BaZrAl2O6 (P4/mmm): reaching a set minimum direct gap by adjusting pressure

My target is a minimum direct gap of 2.597 eV for BaZrAl2O6 (P4/mmm), with a tolerance of 0.005 eV. I vary the pressure and calculate each setting with r2SCAN in VASP. I have set up calculations at 0, 5, 10 and 20 GPa only. Settings between these values are not possible.

At 0 GPa I get 2.540 eV. First run: extreme setting, value too low. Remaining settings lie on one side. Run at 5 GPa gives 2.571 eV. From a straight line through the two most recent points, the target should be near 9.2 GPa. Running at 10 GPa, the closest available setting, gives 2.597 eV. This is within the tolerance, so I stopped the search after three runs.